Calculations with Stillinger-Weber in LAMMPS 22 Jul 2025 are used to find the strain along [001] under uniaxial stress at which Zn5TeSe2S2 (I-4m2) has a volume per atom of 23.11 Å³, to within 0.01 Å³. The choice is limited to 0, +1, +2 and +3 %, because runs were possible only at these settings.

A first run at 0 % results in 22.86 Å³. Up to this point the value was too low. It is known that stretching a crystal usually gives it more volume, so the search moved to +1 % and obtained 22.94 Å³. A linear estimate from the last two runs puts the target at about +3.1 %, so the next run is at +3 %, the nearest setting available. It gives 23.10 Å³. The run at +3 % gives 23.10 Å³, which meets the target of 23.11 Å³. In total, three runs were needed.